Search among crystals of four elements for a target minimum direct gap

Among 9 crystals of four elements, one with a minimum direct gap of 2.440 eV within 0.090 eV is sought. PBEsol calculations in GPAW treat one candidate at a time. Before these calculations, all structures had been relaxed with HSE06.

For every candidate the mean atomic mass is available beforehand:

\begin{tabular}{lrr}
\hline
candidate & structure & mean atomic mass (u) \\
\hline
ZnAg2SnS4 & I-42m & 66 \\
Cd5HgSe2S4 & P3m1 & 87 \\
Zn2BeTeSe2 & P3m1 & 71 \\
GaBiSO6 & P312 & 45 \\
Be2GeSnAs4 & I-4 & 64 \\
GaBiSeO6 & P312 & 50 \\
CsRbPb2Br6 & P4/mmm & 111 \\
HfGeN2O & Cc & 59 \\
GaBiTeO6 & P312 & 56 \\
\hline
\end{tabular}

Earlier results for crystals of four elements show that those with a higher mean atomic mass mostly have a smaller minimum direct gap. This trend guides the choice of candidates, and it applies only to crystals of four elements.

The first candidate is Cd5HgSe2S4, with a minimum direct gap of 0.284 eV. This is too low, so a crystal with a lower mean atomic mass is next: GaBiSO6, with 45 u. It gives 2.421 eV. With this result the crystal meets the target of 2.440 eV, after two runs in all.